Screening crystals of space group Im-3m by their maximum zone-centre phonon frequency without LO shift

The task is to find, among 12 crystals of space group Im-3m, one with a maximum zone-centre phonon frequency without LO shift of 258 cm⁻¹ (within 20 cm⁻¹). Candidates are calculated one by one using PET-OMat-S in UPET 0.3.1. The mean atomic mass of each candidate is known in advance and listed here.

| candidate | mean atomic mass (u) |
|---|---|
| Cd7Pd3 | 111 |
| Au7Mo | 184 |
| Mn7Co | 55 |
| Al3InNi4 | 54 |
| TiAl3Co4 | 46 |
| Ti3Mo5 | 78 |
| GaNi4Ge3 | 65 |
| MoTe3O12 | 42 |
| La3YSc4O12 | 44 |
| Fe5W3 | 104 |
| Al3Ni4Sn | 54 |
| Fe4Co3Ni | 57 |

We can use a trend seen before in crystals of space group Im-3m: a higher mean atomic mass mostly comes with a lower maximum zone-centre phonon frequency without LO shift. It points to the next candidate.

First up is La3YSc4O12, with a maximum zone-centre phonon frequency without LO shift of 790 cm⁻¹. That is too high, so next is a crystal with a higher mean atomic mass. This is Cd7Pd3, at 111 u, and it gives 181 cm⁻¹. The linear estimate is a mean atomic mass of about 103 u. Fe5W3, whose mean atomic mass is 104 u, comes nearest and gives 249 cm⁻¹. Found it after three runs. The search ends.